For Si (P6_3/mmc), we search for the share of Si replaced by Ge that yields a density of 2.266 g/cm³ within 0.100 g/cm³, running PET-OMAD-S calculations in UPET 0.3.1. We restrict the runs to 0, 25, 50, 75 and 100 %, and no intermediate settings are computed.

Starting at 75 %, we find 4.651 g/cm³.

The value lies above the target. One run alone does not reveal the direction, so we try 25 % next and obtain 3.163 g/cm³.

A further step in the same direction, to 0 %, follows and gives 2.328 g/cm³.

This is within the tolerance of the target value, so the search ends.

The table below lists every run described above, in the order in which it was made.

| share replaced (%) | density (g/cm³) |
|---|---|
| 75 | 4.651 |
| 25 | 3.163 |
| 0 | 2.328 |